# How the biaxial strain in the (100) plane was adjusted to set the volume per atom of Zr2Ti2Si3Ge (Pm)

In this example we wanted to know at which biaxial strain in the (100) plane the volume per atom of Zr2Ti2Si3Ge (Pm) reached 16.515 Å³, within 0.040 Å³. We answered this with PET-OMat-S calculations in UPET. We restricted ourselves to -1.2, 0, +1.2 and +2.4 %, because no calculations could be carried out at any other setting.

At +1.2 %, the first calculation gave 17.006 Å³. At this point the value was too high. We knew that stretching a crystal usually gives it more volume, so we chose -1.2 % as the next setting, on the side that this pointed to. It gave 16.513 Å³. This was close enough. The setting -1.2 % gave 16.513 Å³, and the search was finished after two runs.